# Protocol: the strain along [010] under uniaxial stress needed for a target volume per atom of TaNbO5 (C2/m)

Using UPET 0.3.1 with PET-OMat-S, I determine at which strain along [010] under uniaxial stress the volume per atom of TaNbO5 (C2/m) is 14.357 Å³, to within 0.020 Å³. The set of settings I can compute is fixed to -2, -1, 0, +1 and +2 %, and no other setting can be checked.

I begin with a run at -1 % and obtain 14.195 Å³. The last run left the value too low. Given that stretching a crystal usually gives it more volume, the next setting should be +1 %. With it I get 14.411 Å³. The target lies between the results at -1 % and +1 %, so I run at 0 %, which lies between them. It gives 14.288 Å³. The search ends without a match. Neighbouring settings 0 % and +1 % bracket the target of 14.357 Å³, yet both results stay outside the tolerance. I record +1 % as the closest, with 14.411 Å³, and note that linear interpolation puts the target at about +0.6 %.